Among 13 crystals that contain magnesium, one with a band gap of 3.21 eV is wanted, to within 0.10 eV. The band gap is obtained for each candidate in turn with r2SCAN, using VASP.

Previous calculations give the formation energy for each of the candidates. These values are set out in the table that follows.

| candidate | structure | formation energy (eV/atom) |
|---|---|---|
| Mg4AsBr4Cl | P-6 | −1.495 |
| MgTi2O5 | Cmcm | −3.324 |
| MgGa2Se4 | I-42m | −0.919 |
| MgAlGaS4 | R3m | −1.084 |
| Ca2Mg4Se3S3 | P2/m | −1.799 |
| Mg2ZnCdO4 | R-3m | −2.183 |
| Mg2AlAgS4 | Ama2 | −1.258 |
| MgCuO2 | P2_1/m | −1.803 |
| MgZn | CsCl type | −0.068 |
| Mg2Zn3TeS4 | R3m | −1.048 |
| CaMgHN | I-4m2 | −0.735 |
| MgCd5As4 | P-42m | −0.104 |
| MgCdHgO3 | Cm | −1.424 |

Among crystals that contain magnesium, a higher formation energy has mostly gone with a smaller band gap in earlier results, and the choice of candidates is guided by this.

First, Mg2AlAgS4 is calculated, giving a band gap of 1.97 eV. Too low, so the search moves to a lower formation energy. Mg2ZnCdO4, at −2.183 eV/atom, yields 2.40 eV. This is too low, so the next candidate has a lower formation energy: MgTi2O5, with −3.324 eV/atom. It gives 3.25 eV. The search therefore ends here, after three runs, with this crystal as the answer.